Among 13 crystals that contain boron, one with an elastic constant C12 of 35.86 GPa, within 8.00 GPa, is wanted. Calculations with PET-MAD-S 1.6 in UPET treat one candidate at a time. Previous calculations supply the formation energy for all candidates. They are listed below.

| candidate | structure | formation energy (eV/atom) |
|---|---|---|
| Al4InBN6 | P3m1 | -1.0747 |
| AlGaB2N4 | P3m1 | -0.8514 |
| B5PN4 | R3m | -0.8435 |
| BSi2As | I-42d | -0.0950 |
| Al2InBAs4 | R3m | -0.2203 |
| ZrHfB2 | P4/mmm | -0.4662 |
| TaNbB2 | P-6m2 | -0.1572 |
| AlInB2N4 | R3m | -0.5119 |
| InBSbP | P3m1 | 0.0330 |
| B4SbAs2P | R3m | -0.0198 |
| Al3B2As2N3 | R3m | -0.4991 |
| ZrTaB2 | R-3m | -0.5474 |
| GaBP2 | P-4m2 | -0.2869 |

Among crystals that contain boron, a higher formation energy has in earlier results mostly gone together with a lower elastic constant C12. The search draws on this tendency.

For B5PN4, the first candidate, the calculation yields 103.17 GPa. Since the value is too high, the next candidate should have a higher formation energy. For ZrTaB2 (-0.5474 eV/atom), the result is 84.61 GPa. This is too high, so a crystal with a higher formation energy comes next. It is GaBP2, with a formation energy of -0.2869 eV/atom, and it gives 36.36 GPa. The result falls within the tolerance around the target. This crystal is therefore the one looked for, found after three runs.